### How the biaxial strain in the (001) plane sets the mean nearest-neighbour distance of MnAl6 (Cmcm)

For MnAl6 (Cmcm), we look for the biaxial strain in the (001) plane that brings the mean nearest-neighbour distance to 2.5189 Å, allowing a tolerance of 0.0010 Å. Each run is a PBE calculation in GPAW. Keep in mind that runs are possible at 0, +0.75, +1.5 and +2.25 % and at no other settings.

We start with +0.75 % and obtain 2.5118 Å. We know that stretching a crystal usually moves its atoms apart. With the current value too low, this points to +2.25 % as the next setting, and the run there gives 2.5248 Å.

A straight line through the last two runs reaches the target at about +1.57 %. The nearest setting available is +1.5 %, which gives 2.5183 Å. This value is close enough to the target, so the search is finished.